We look for the pressure that brings the band gap of Au2S (Pn-3m) to 2.237 eV, allowing a deviation of 0.010 eV. Each run uses r2SCAN in VASP. We are restricted to runs at 0, 1, 2 and 4 GPa.

The first run, at 0 GPa, gives 2.436 eV. Next comes 1 GPa, which gives 2.382 eV. It is chosen because the first run, made at the extreme setting, gave a value that was too high, so only settings on the opposite side are left to try. From a straight line through the two latest points, the target should be near 3.7 GPa. At 4 GPa, the nearest possible setting, we get 2.233 eV. Since this value lies within the tolerance, no further run is needed.